Problem: 11 crystals of space group R-3m are candidates for an effective electron mass of 0.305 mₑ, within 0.010 mₑ. We calculate them one by one with HSE06 in VASP. Below, minimum direct gap for each candidate, taken from earlier calculations.

```json
[
  {"candidate": "ScInS2", "minimum direct gap (eV)": 2.19},
  {"candidate": "AlCuO2", "minimum direct gap (eV)": 4.02},
  {"candidate": "ScAuO2", "minimum direct gap (eV)": 3.00},
  {"candidate": "ScCuS2", "minimum direct gap (eV)": 3.23},
  {"candidate": "Cs2Pb2O3", "minimum direct gap (eV)": 2.09},
  {"candidate": "Cs2Ge2O3", "minimum direct gap (eV)": 1.81},
  {"candidate": "Al4C3", "minimum direct gap (eV)": 2.94},
  {"candidate": "ScAuS2", "minimum direct gap (eV)": 3.12},
  {"candidate": "AlAuS2", "minimum direct gap (eV)": 3.08},
  {"candidate": "Cs2Sn2O3", "minimum direct gap (eV)": 1.71},
  {"candidate": "LiScO2", "minimum direct gap (eV)": 5.42}
]
```

Earlier results for crystals of space group R-3m show minimum direct gap and effective electron mass mostly rising together: a larger minimum direct gap, a larger effective electron mass. The next candidate is chosen accordingly.

The first candidate is Al4C3, with an effective electron mass of 0.339 mₑ. Since the value is too high, Cs2Pb2O3 follows, its minimum direct gap being smaller at 2.09 eV. It yields 0.352 mₑ. The value for Cs2Pb2O3 is further off than before, against the rule of thumb. Minimum direct gap is not all that matters, and the search continues. To bring the value down, we choose a smaller minimum direct gap. Cs2Ge2O3 has 1.81 eV and gives 0.295 mₑ. This is the crystal sought, found after three runs.